### Matching a wanted volume per atom across crystals of space group Cc

Which of 14 crystals of space group Cc has a volume per atom of 10.0 Å³, within 0.2 Å³? We calculate the volume per atom for one candidate at a time, with PBE+U in VASP 6.6.1. The mean atomic mass of every candidate is already known. The table lists it.

| candidate | mean atomic mass (u) |
|---|---|
| K2MnCo2O4 | 35.00 |
| Na2Co2C2O7 | 23.07 |
| Sr2VOF6 | 35.62 |
| Ca3MnO4F | 28.69 |
| NaCr3O6 | 27.50 |
| CaV2GeO6 | 31.06 |
| LiFeBO3 | 20.27 |
| Fe2Bi3O7 | 70.89 |
| SrTbMn4O7 | 44.48 |
| GaCuSeS | 61.08 |
| Na3NiAgO3 | 35.44 |
| Ba4MnCoO6 | 63.27 |
| CaLiCoF6 | 24.44 |
| Sc2CoBiO6 | 45.38 |

The choice follows a trend from earlier results for crystals of space group Cc: a higher mean atomic mass mostly comes with a larger volume per atom.

The first candidate is SrTbMn4O7. Its volume per atom comes out as 14.3 Å³. The result lies above the target. The next candidate needs a lower mean atomic mass. We take LiFeBO3 (20.27 u) and get 10.1 Å³. This is the crystal we are looking for, so the search ends.